### Picking out one of the crystals that contain aluminium by its formation energy

Here we search 11 crystals that contain aluminium for one whose formation energy comes to -0.5597 eV/atom within 0.1000 eV/atom. Calculations with PBEsol in Quantum ESPRESSO are run for one candidate at a time.

The following table gives, for each candidate, the mean nearest-neighbour distance found in earlier calculations.

| candidate | mean nearest-neighbour distance (Å) |
|---|---|
| ScAlO3 (R32) | 1.9559 |
| TiTaAlMo (P4mm) | 2.7279 |
| ZnAl2GeN4 (Pm) | 1.8710 |
| Al6PN5 (P3m1) | 1.9329 |
| LiAlF4 (P-43m) | 1.7308 |
| AlAu (CsCl type) | 2.7486 |
| Al5GaP2N4 (P3m1) | 1.9811 |
| TiAl2Pt (Pmn2_1) | 2.6838 |
| V2AlC (P6_3/mmc) | 2.1768 |
| LiAlTe2 (R3m) | 2.5818 |
| AlGa2SbP2 (I-4m2) | 2.4237 |

Earlier results for crystals that contain aluminium show that those with a larger mean nearest-neighbour distance mostly have a higher formation energy. We used this to guide our choice of candidates.

The first candidate is Al5GaP2N4, and its formation energy comes out as -0.8461 eV/atom. We need to bring the value up, so the next crystal should have a larger mean nearest-neighbour distance. We pick V2AlC (2.1768 Å) and get -0.5814 eV/atom. This is the crystal we were looking for, so the search ends here after two runs.